We have 13 crystals that contain fluorine and want one with a volume per atom of 4.9 Å³, allowing 0.4 Å³. Calculations with PBEsol in VASP are made for one candidate at a time. Each candidate's mean atomic mass is already available. The table below collects these values.

```
candidate,structure,mean atomic mass (u)
AgHgF3,cubic perovskite,73.09
CaMgF4,F-43m,23.40
KF,CsCl type,29.05
HF,rock salt,10.00
OF2,fluorite,18.00
LiF,rock salt,12.97
Rb2MoF6,Fm-3m,42.32
MgF2,Pa-3,20.77
AgPdF3,cubic perovskite,54.26
K8MgZn7F24,P-1,31.27
LiF,P3m1,12.97
BaCaF4,R-3m,42.23
Cs3GaF6,Fm-3m,58.24
```

We let earlier results for crystals that contain fluorine guide the choice. In those, a higher mean atomic mass mostly came with a larger volume per atom.

Our first candidate, LiF (rock salt), has a volume per atom of 8.1 Å³. The value lies above the target. Moving to a lower mean atomic mass, we calculate HF, whose mean atomic mass is 10.00 u, and get 5.1 Å³. This value is within the tolerance, so this crystal is the one we wanted.